The question addressed here is which of 17 crystals of space group Amm2 reaches a longitudinal speed of sound of 2.6 km/s, with a tolerance of 0.2 km/s. It is answered by calculating the longitudinal speed of sound with PBEsol in VASP, candidate by candidate.

The following table lists the mean nearest-neighbour distance of the candidates, taken from previous calculations.

| candidate | mean nearest-neighbour distance (Å) |
|---|---|
| GaIn3SbP3 | 2.4862 |
| In2IBr | 3.0841 |
| Cs2PdBr3Cl | 2.7038 |
| Sr2ScTaO6 | 2.1196 |
| Mg4AsBrCl4 | 2.5061 |
| AlIn3As3P | 2.5052 |
| Y3BiSe2O4 | 2.4175 |
| MgTaVO6 | 1.7964 |
| AlGaB2N4 | 1.6925 |
| Al3GaSb4 | 2.6608 |
| CaZn3O4 | 1.9823 |
| TiNbAl4 | 2.7031 |
| HgPb3Te3Se | 2.9000 |
| La2InSi | 2.9608 |
| Cd4Te3Se | 2.7270 |
| Nb2WCN2 | 2.1916 |
| AlGaIn2Sb4 | 2.7097 |

Among crystals of space group Amm2, earlier results indicate that a larger mean nearest-neighbour distance mostly goes with a lower longitudinal speed of sound. The choice of candidates follows this trend.

For the first candidate, Al3GaSb4, the calculation yields 4.5 km/s.

That is too high, so the next candidate has a larger mean nearest-neighbour distance: La2InSi, at 2.9608 Å. It gives 4.0 km/s.

With the value too high, In2IBr is chosen next for its larger mean nearest-neighbour distance of 3.0841 Å. The calculation returns 2.5 km/s.

This lies within the tolerance around the target of 2.6 km/s, so this crystal is the one sought. The search required three runs.